Screening of crystals of three elements for maximum zone-centre phonon frequency without LO shift

Among 12 crystals of three elements, a crystal is sought whose maximum zone-centre phonon frequency without LO shift equals 175 cm⁻¹, within 30 cm⁻¹. Each candidate is calculated in turn with MACE-MPA-0 in MACE 0.3.16. For all candidates, the mean atomic mass is known already, as listed here.

```
candidate          mean atomic mass (u)
Ni2PtSi (Pmma)                     85.1
Ca3ZnO4 (R-3m)                     31.2
ZrSiGe2 (Pmm2)                     66.1
Al5Ni4Cu (P-6m2)                   43.3
TaGaO4 (I4_1/amd)                  52.4
BPS4 (I-4)                         28.3
Al3AsP2 (P3m1)                     36.3
Hf2GeO6 (C222)                     58.4
InCuPd (P3m1)                      94.9
LuAlO3 (R32)                       50.0
Au2PtIr (P-6m2)                   195.3
Ta3Nb5N8 (P3m1)                    70.0
```

Earlier results for crystals of three elements show that those with a higher mean atomic mass mostly have a lower maximum zone-centre phonon frequency without LO shift, and this guides the choice.

As a starting point, Al5Ni4Cu is calculated, giving a maximum zone-centre phonon frequency without LO shift of 344 cm⁻¹.

Since the result exceeds the target, the next candidate is ZrSiGe2, with a higher mean atomic mass of 66.1 u. Its result is 304 cm⁻¹.

Because the last result is too high, Ni2PtSi is chosen next for its higher mean atomic mass, 85.1 u. It yields 305 cm⁻¹.

The result for Ni2PtSi moved away from the target, against the rule of thumb, so the mean atomic mass is not all that determines the outcome. The search continues. A higher mean atomic mass is needed after this high result, and InCuPd, at 94.9 u, is calculated next, giving 183 cm⁻¹.

With this value inside the tolerance, the search is complete after four runs.